Aim: the strain along [010] under uniaxial stress that brings the effective hole mass of Pt2Sn2SeS7 (Cm) to 0.651 mₑ, within 0.005 mₑ. Method: PBE in VASP 6.6.1. My calculations are restricted to the settings -3, -2, -1 and 0 %, so I cannot evaluate any value in between.

I begin with a run at 0 % and obtain 0.754 mₑ. The first run, at the extreme end of the available settings, gave a result that was too high, so only the settings on one side of it remain. I continue with -1 %, which gives 0.719 mₑ.

I estimate the target at about -2.9 % with a straight line through the previous two runs. Running at -3 %, the nearest setting, I obtain 0.651 mₑ. The result lies within the tolerance. I end the search after three runs.